We want the biaxial strain in the (010) plane at which TaCu3As2I2 (Cmm2) has a strain normal to the plane of 0.6 %, to within 0.1 %. The runs use PBEsol in GPAW. The available settings are -1.5, -0.75, +0.75 and +1.5 %. There are no runs at any other setting.

The first run is at −1.5 % and gives 1.2 %. We know that a crystal that is stretched in a plane usually gets thinner across it. With the current value too high, that points to −0.75 %, and the run there gives 0.6 %. This lies within the tolerance of the target, and the search is done.